Question: at which biaxial strain in the (0001) plane does the density of TiB2 (P6/mmm) reach 4.70 g/cm³, within 0.02 g/cm³? Answered by calculations with PET-MAD-S 1.6 in UPET. The admissible settings are -4.5, -3, -1.5 and 0 %, and no others.

At 0 %, the first run gives 4.50 g/cm³.

The value so far is too low. Since stretching a crystal usually lowers its density, the next setting is −3 %, on the side this indicates. It gives 4.75 g/cm³.

Bracket: −3 % to 0 %. Run inside it, at −1.5 %: 4.63 g/cm³.

No setting meets the target. The neighbouring settings −3 % and −1.5 % give results on either side of 4.70 g/cm³, but neither lies within the tolerance. The closer is −3 %, with 4.75 g/cm³. Linear interpolation between the two results reaches the target at about −2.4 %.

The following table gives every run above, in chronological order.

| strain (%) | density (g/cm³) |
|---|---|
| 0 | 4.50 |
| −3 | 4.75 |
| −1.5 | 4.63 |